## Selection from crystals of two elements by band gap

Calculations with G0W0@HSE06 in VASP were performed for one candidate at a time, to identify which of 14 crystals of two elements has a band gap of 8.9 eV within 0.2 eV. All crystal structures were relaxed beforehand with HSE06.

Known values of the mean atomic mass for the candidates are as follows.

| candidate | mean atomic mass (u) |
|---|---|
| YN (rock salt) | 51 |
| SnO2 (Fd-3m) | 50 |
| Ga2O3 (R-3c) | 37 |
| In2O3 (R-3c) | 56 |
| SnS2 (I-42d) | 61 |
| GeC (zinc blende) | 42 |
| SiO2 (P6_3/mmc) | 20 |
| GeSe2 (I-42d) | 77 |
| CdSe (zinc blende) | 96 |
| GeO2 (P4_12_12) | 35 |
| Al2Ru (Fddd) | 52 |
| SnSe2 (I-42d) | 92 |
| Bi2O3 (P-3m1) | 93 |
| ZnTe (P6_422) | 96 |

Earlier results for crystals of two elements show that those with a higher mean atomic mass mostly have a smaller band gap. This trend guided the choice of candidates.

The search starts with SnSe2, which gives 2.8 eV. To raise the result, a candidate with a lower mean atomic mass was selected: SiO2, with 20 u. It gives 8.9 eV. With this result within the tolerance, the search is complete. It required two runs.